The task was to determine the pressure that brings the mean nearest-neighbour distance of TiB2 (P6/mmm) to 1.9370 Å within 0.0009 Å. I used PET-OMAD-S in UPET 0.3.1 for this. The calculations can only be carried out at 0, 2.5, 5 and 7.5 GPa, so the answer is limited to these settings.

A first run at 0 GPa gave a value of 1.9485 Å. With the result too high, I relied on the fact that pressure usually brings the atoms closer together. That points towards 2.5 GPa, which gave 1.9424 Å.

Drawing a straight line through the last two results, one arrives at about 4.7 GPa. The closest setting available is 5 GPa, and it gave 1.9365 Å. With this result the target is met within the tolerance, after three runs.